### Which share of Hf replaced by Zr gives Hf3WO8 (P-4m2) the wanted lattice parameter a

I looked for the share of Hf replaced by Zr that brings the lattice parameter a of Hf3WO8 (P-4m2) to 3.534 Å, within 0.002 Å, using LDA in VASP and trying one setting after another. Bear in mind that the calculations can be set up at 0, 33.3, 66.7 and 100 % and at no other settings.

The first setting was 100 %, with a result of 3.545 Å. With the first run at the very end of the range and its value too high, there was just one direction left to go. 66.7 % came next and gave 3.537 Å. The change was in the right direction, only too small, so I moved further to 33.3 %. That gave 3.529 Å. No setting reached the target in the end. 33.3 % and 66.7 % are neighbours among the available settings, and 3.534 Å lies between their results, yet neither result falls within the tolerance. The closer of the two is 66.7 %, with 3.537 Å, and a straight line between them reaches the target at about 54 %.